Screening single layers by effective electron mass

Here the search runs over 13 single layers. The aim is an effective electron mass of 2.603 mₑ, within 0.100 mₑ, and each candidate is calculated separately with PBEsol in GPAW with local orbitals.

For each candidate, the band gap is already known from previous calculations, and the table below gathers them.

| candidate | band gap (eV) |
|---|---|
| Bi5SbSe9 | 0.694 |
| ZnSiCl6 | 3.841 |
| MgZnSn6O8 | 2.596 |
| ZnGeCl6 | 2.596 |
| W2MoS6 | 1.881 |
| Sn2TeSe | 0.538 |
| ZnSn3O4 | 2.552 |
| Sc5SbSe9 | 1.154 |
| CdS | 0.828 |
| MgSn3O4 | 2.585 |
| W2MoTe6 | 1.149 |
| NbAgCl6 | 1.191 |
| PbS | 1.563 |

Within single layers, earlier results show a larger band gap mostly paired with a larger effective electron mass, and this is what guides the choice here.

For NbAgCl6, the first candidate, the calculation gives an effective electron mass of 1.646 mₑ. This is too low, so the next candidate should have a larger band gap: W2MoS6, with a band gap of 1.881 eV. It gives 0.401 mₑ. With W2MoS6 the value moved the wrong way. The band gap guides the search, but it does not decide everything, and we carry on. To bring the value up, we move to a larger band gap and take MgZnSn6O8, at 2.596 eV. The calculation gives 0.472 mₑ. Since the value is too low, the next candidate is ZnSiCl6, with a larger band gap of 3.841 eV. Its result is 2.668 mₑ. Its result lies within the tolerance of the target, so this is the crystal sought, found after four runs.